Using VASP with HSEsol, we looked for the biaxial strain in its plane at which GeSb2Te2Se2 (single layer) attains a minimum direct gap of 0.732 eV, accepting results within 0.008 eV. Structural relaxation was carried out separately, with PBEsol, ahead of these calculations. Runs are available at 0, +1.2, +2.4 and +3.6 % and at no other settings.

At 0 %, the starting point, the result is 0.827 eV. Because the first run was already at a limit of the range and came out too high, the remaining choices all fall on one side. +1.2 % was next in line and produced 0.784 eV. A straight line through the last two runs reaches the target at about +2.7 %. The nearest available setting is +2.4 %, which gives 0.729 eV. At +2.4 % we obtain 0.729 eV, close enough to 0.732 eV, and the search ends after three runs.